Which of the crystals that contain indium has the wanted band gap

Using PBE0 in PySCF, we calculate the band gap of candidates from a set of 11 crystals that contain indium, one at a time, until one lies within 0.1 eV of 3.2 eV. Structure relaxation was done beforehand, using PBEsol.

We already know the mean atomic mass of all candidates. Here it is:

| candidate | mean atomic mass (u) |
|---|---|
| In4AsP3 (P3m1) | 78.39 |
| Al3InAs3P (Pm) | 56.44 |
| AlIn3As2P2 (Pm) | 72.90 |
| GaIn3As4 (P-43m) | 89.23 |
| In2AsP (P3m1) | 83.88 |
| Al3InAs2P2 (Pm) | 50.94 |
| In2CdSe4 (P-42m) | 93.99 |
| ScInN2 (P3m1) | 46.95 |
| In3SbAs2 (P3m1) | 102.68 |
| Al2In2Bi3P (Pmm2) | 117.69 |
| GaInSb2 (P-4m2) | 107.02 |

Among crystals that contain indium, a higher mean atomic mass mostly goes with a smaller band gap, according to earlier results. That helps us decide which candidate to try.

For Al3InAs3P, the first crystal we try, the result is 2.5 eV.

To bring the result up, we choose ScInN2, whose mean atomic mass of 46.95 u is lower. Its result is 3.1 eV.

This is the crystal we were looking for, so the search stops here.